### Finding the pressure that gives ScInN2 (R-3m) its wanted mean nearest-neighbour distance

The aim is to find the pressure at which ScInN2 (R-3m) attains a mean nearest-neighbour distance of 2.273 Å, to within 0.001 Å. Calculations with PBE in CP2K provide the answer. Runs are available at 0, 2, 4 and 6 GPa and at no other settings.

A first run at 0 GPa returns 2.290 Å. The search now has a value that is too high. Because pressure usually brings the atoms closer together, it turns to 4 GPa, and this run produces 2.273 Å. With this result inside the tolerance, the search concludes.